## Which biaxial strain in the (0001) plane brings the volume per atom of Lu2Ni12P7 (P-6) to its target value

For Lu2Ni12P7 (P-6) we set out to find the biaxial strain in the (0001) plane at which its volume per atom reaches 12.28 Å³, within 0.02 Å³, by calculation with PBEsol in VASP 6.6.1. The set of settings we were able to run comprises 0, +1.5, +3 and +4.5 % and nothing else.

The search opened with a run at 0 %, which gave 11.82 Å³.

Since stretching a crystal usually gives it more volume, and the value found so far was too low, the search shifted to +1.5 %, where the result was 11.99 Å³.

A straight line through the last two runs reaches the target at about +4.1 %. The nearest available setting is +4.5 %, and the run there gave 12.28 Å³.

The result matches the target of 12.28 Å³ within the tolerance, and with three runs made the search was finished.